The target is a strain normal to the plane of -2.71 % for AlGaIn6S8 (Amm2), within 0.30 %. I varied the biaxial strain in the (010) plane and calculated each setting with PBE in VASP. The settings available to me are -2.4, -1.2, +1.2 and +2.4 %, and nothing in between.

Starting at -1.2 %, I got 1.53 %.

The current value is too high. The relevant fact here is that a crystal that is stretched in a plane usually gets thinner across it. Following it, the next setting is +2.4 %. That run gives -2.76 %.

This is close enough to -2.71 %. The search ends after two runs.